Search over biaxial strain in the (0001) plane for a set band gap in AlGa5N6 (R3)

The aim is to find the biaxial strain in the (0001) plane at which the band gap of AlGa5N6 (R3) reaches 3.69 eV, to within 0.01 eV. Calculations with HSE06@PBE in GPAW are used for this. The geometries used were relaxed with r2SCAN in advance. Only the following settings can be calculated: -2.4, -1.6, -0.8 and 0 %.

First run: 3.56 eV at 0 %.

The first run used a setting at one end of the available range, and its value was too low. Only settings on one side therefore remain, and the next is −1.6 %, which gives 3.66 eV.

From the last two runs, a linear estimate places the target at roughly −2.08 %. The run at −2.4 %, the nearest setting, yields 3.69 eV.

This is within the tolerance, so the search ends.